## Tuning the lattice parameter a of MoP2 (Cmc2_1) by share of Mo replaced by Ag

Target: a lattice parameter a of 3.1110 Å for MoP2 (Cmc2_1), within 0.0006 Å. Parameter: share of Mo replaced by Ag. Method: MACE-MPA-0 in MACE. Permitted settings for the runs: 0, 8.33, 12.5 and 25 %.

Run 1 at 12.5 % gives 3.1188 Å.

The value lies above the target. To fix the direction, a further run at 0 % is made. It gives 3.1113 Å. This meets the target of 3.1110 Å within the tolerance, and the search stops here.